# Mean nearest-neighbour distance among crystals that contain iron

Among 10 crystals that contain iron, which one has a mean nearest-neighbour distance of 2.1377 Å, within 0.0090 Å? Calculations with SevenNet-l3i5 in SevenNet 0.13.0 check one candidate at a time. For every candidate, the mean atomic mass is already available:

```
candidate    structure  mean atomic mass (u)
Fe3Re         P6_3/mmc                  88.4
FeCu2SnSe4       I-42m                  77.2
FeCoNiPd          P2/m                  70.0
FeNi3O4          Pm-3m                  37.0
FePd3             Pmmm                  93.8
VFeCoGe          F-43m                  59.6
Cr3Fe3Ge2         Amm2                  58.6
MnFeNi9Pt         P4mm                  69.5
FeSn2           I4/mcm                  97.8
MnFe2Ni7Pd2       Pmm2                  65.9
```

We choose by mean atomic mass. For crystals that contain iron, a higher mean atomic mass has mostly gone with a larger mean nearest-neighbour distance.

First candidate: VFeCoGe. Result: 2.4938 Å. The result is above the target. We pick a crystal with a lower mean atomic mass. This is FeNi3O4, at 37.0 u. It gives 2.1321 Å. This is the crystal we were looking for.